The aim was to find which of 13 crystals that contain hafnium had a band gap of 5.27 eV, within 0.20 eV. The band gap was calculated with r2SCAN+rVV10 in the unnamed code for one candidate at a time.

For each candidate, the formation energy obtained in earlier calculations is listed in the table that follows.

| candidate | formation energy (eV/atom) |
|---|---|
| Hf2SnSe6 (P-3m1) | -1.1764 |
| ThHfSi2O8 (I-4m2) | -3.5232 |
| HfVSn2O8 (Immm) | -2.5545 |
| HfNi3 (R-3m) | -0.5054 |
| Sr2HfNbO6 (P4/mmm) | -3.3899 |
| HfGeO4 (I4_1/a) | -2.9044 |
| HfGaAs2F (P-6m2) | -1.0291 |
| HfCdN2 (P3m1) | -1.0211 |
| HfTiTe2Se2 (P3m1) | -1.1522 |
| HfNbRu2N4 (P3m1) | -0.5097 |
| HfMoTe2Se2 (P3m1) | -0.7067 |
| HfTiPb2O6 (P4mm) | -2.7086 |
| HfAl2PbO6 (P4/mmm) | -2.8051 |

For crystals that contain hafnium, previous results indicated that the formation energy and the band gap mostly moved in opposite directions, those with a higher formation energy having a smaller band gap. This informed the selection. The search began with HfTiPb2O6, which gave a band gap of 2.85 eV. As the value fell short of the target, the next candidate was ThHfSi2O8, whose formation energy was lower at -3.5232 eV/atom. The result was 5.24 eV. This result identified the crystal that had been sought, after two runs.